Among 13 crystals that contain silicon, one with a mean nearest-neighbour distance of 2.4513 Å within 0.0300 Å is sought. Candidates are calculated one after the other with SevenNet-0 using SevenNet. Values of the mean atomic mass, available beforehand for every candidate, are collected in the table below.

```
candidate    structure  mean atomic mass (u)
SiGe4             C2/m                 63.72
SiGe4SnN8           P1                 39.24
SiGe11            P3m1                 68.92
Lu2HfSiO7           Cm                 60.77
Hf4Ni4SiPb3      P-43m                133.20
CoNi2PtSi8          Cm                 49.67
SiCO4               P2                 17.35
ZrHfTiNbSi4         Pm                 65.35
Ni3PdSiGe3          Pm                 66.06
CoNiSiGe        Pmc2_1                 54.59
HfTiMo2Si8          P2                 53.58
Co2Ni3Si10      I4/mmm                 38.32
HfSi2SnO8         Immm                 40.11
```

Among crystals that contain silicon, a higher mean atomic mass has generally been found to accompany a larger mean nearest-neighbour distance in earlier results. The selection of candidates is guided accordingly.

1. The first candidate is Ni3PdSiGe3, with a mean nearest-neighbour distance of 2.3759 Å.
2. This value is too low, so a crystal with a higher mean atomic mass is considered next: SiGe11, whose mean atomic mass is 68.92 u. It gives 2.4707 Å.

The calculation for SiGe11 gives 2.4707 Å, which satisfies the target of 2.4513 Å. The search thus ends after two runs.